Target band gap within crystals that contain thallium: candidate search

The band gap is calculated with rSCAN in VASP for one candidate at a time, until one of 8 crystals that contain thallium gives 1.4 eV within 0.1 eV. The volume per atom of each candidate is known from earlier calculations and is listed below.

| candidate | structure | volume per atom (Å³) |
|---|---|---|
| LiTlCl3 | Fm-3m | 33.56 |
| Tl3AsSe3 | R3m | 30.15 |
| Mg2GaTl | F-43m | 22.62 |
| Tl2CO3 | P6_3/mcm | 16.57 |
| TlPbI3 | cubic perovskite | 49.08 |
| Ti3TlC | Pm-3m | 15.24 |
| NaTlCl3 | Fm-3m | 33.66 |
| TlCl | CsCl type | 28.09 |

In choosing among the candidates, use is made of the observation that, for crystals that contain thallium, a larger volume per atom mostly goes with a larger band gap.

The search starts with Tl3AsSe3, for which 1.0 eV is obtained. Since the value is too low, LiTlCl3 is calculated next for its larger volume per atom of 33.56 Å³. The result is 1.1 eV. Too low. A larger volume per atom is chosen next, that of NaTlCl3 (33.66 Å³), which yields 1.1 eV. This is too low, so a crystal with a larger volume per atom is taken next: TlPbI3, with 49.08 Å³. It gives 1.6 eV. No crystal meeting the target of 1.4 eV was found. The results and the search rule place the required volume per atom in the interval from 33.66 Å³ to 49.08 Å³, and this interval is not reached by any candidate not yet computed. The result closest to it was that of TlPbI3, with 1.6 eV.